### Pressure and the mean nearest-neighbour distance of LaPd3B (Pm-3m)

The aim of this series of runs is to find the pressure at which the mean nearest-neighbour distance of LaPd3B (Pm-3m) reaches 2.3267 Å, within 0.0040 Å. Each run is a PET-MAD-S 1.6 calculation in UPET 0.3.1. The settings available for runs are 0, 4, 8 and 16 GPa, and each run uses exactly one of them.

At 0 GPa, the starting point, the calculation yields 2.3748 Å.

The value so far was too high, and since pressure usually brings the atoms closer together, the search moved to 4 GPa, which gave 2.3484 Å.

A linear estimate from the last two runs places the target near 7.3 GPa, so the next run is made at the nearest available setting, 8 GPa. It yields 2.3261 Å.

That result lies close enough to the target of 2.3267 Å, and no further runs were needed.